Goal: a band gap of 0.97 eV (within 0.01 eV) for GaCuO2 (P6_3/mmc), reached by changing the biaxial strain in the (0001) plane. Calculations were done with RPBE in SIESTA 5.4.2. The crystal structures had been relaxed with PBEsol before these calculations. Only the settings 0, +1, +2 and +3 % were available for the runs.

At 0 %, the first calculation gave 1.07 eV. After the first run at the end of the range gave too high a value, the only settings left were on one side of it. We ran +1 % next. The result was 1.02 eV. Drawing a straight line through the last two results put the target near +2.0 %. The closest setting we could use was +2 %. It gave 0.97 eV. This was within the tolerance, so the search ended after three runs.